Matching a set value of maximum atomic spin moment in a screen of crystals of space group P4/nmm

The question addressed was which of 12 crystals of space group P4/nmm attains a maximum atomic spin moment of 2.8 μB, within 0.1 μB. The maximum atomic spin moment was calculated successively for single candidates, using PBE with GPAW.

From earlier calculations, the following values of mean nearest-neighbour distance are available for the candidates.

```
candidate,mean nearest-neighbour distance (Å)
KMnP,2.616
CaMnBi2,3.060
KMnBi,3.089
MnGeSn,2.665
NaMnP,2.506
NaMnBi,2.980
PdRuGe,2.479
MgMnGe,2.594
VMnP,2.369
NaMnSb,2.908
HfMnP,2.481
NaMnAs,2.714
```

The selection is guided by earlier results for crystals of space group P4/nmm, in which a larger mean nearest-neighbour distance mostly went with a larger maximum atomic spin moment.

1. The calculations began with CaMnBi2, whose maximum atomic spin moment came out as 3.6 μB.
2. Since the last result was too high, a candidate with a smaller mean nearest-neighbour distance was taken. For NaMnSb (2.908 Å), 3.6 μB was obtained.
3. The value exceeds the target. Accordingly, NaMnAs, whose mean nearest-neighbour distance is smaller at 2.714 Å, was calculated next and yielded 3.4 μB.
4. A result above the target was obtained, so MgMnGe was selected, having a smaller mean nearest-neighbour distance of 2.594 Å. The calculation gave 2.1 μB.
5. A linear estimate from the last two results indicated a mean nearest-neighbour distance of about 2.659 Å. The nearest remaining candidate, MnGeSn (2.665 Å), yielded 2.8 μB.

This crystal meets the tolerance and is recorded as the result of the search, which required five runs.